Matching a chosen minimum direct gap within crystals that contain phosphorus

A minimum direct gap of 1.339 eV, to within 0.050 eV, is wanted from among 10 crystals that contain phosphorus. The minimum direct gap is worked out in VASP 6.6.1 with HSEsol, one crystal at a time. Crystal structures were relaxed with PBEsol before these calculations.

The candidates, with their known mean atomic mass:

| candidate | structure | mean atomic mass (u) |
|---|---|---|
| In4AsP3 | I-42m | 78 |
| Mg3AsP | Pmm2 | 36 |
| Ca3BiP | Pm-3m | 72 |
| GaInP2 | P-4m2 | 62 |
| FeP2 | Pnnm | 39 |
| NiP2 | C2/c | 40 |
| Ru3OsP8 | C2/m | 62 |
| In2AsP | Pmn2_1 | 84 |
| In4Sb3P | P-43m | 107 |
| In3As2P | C222_1 | 88 |

Earlier results for crystals that contain phosphorus show that those with a higher mean atomic mass mostly have a smaller minimum direct gap. This guides the choice here, though the rule is drawn from crystals that contain phosphorus only.

Starting with Ca3BiP, the result is 0.620 eV. Since the value is too low, NiP2 is chosen for its lower mean atomic mass of 40 u. Its result is 1.307 eV. The crystal matches the target of 1.339 eV, so no further crystals need checking.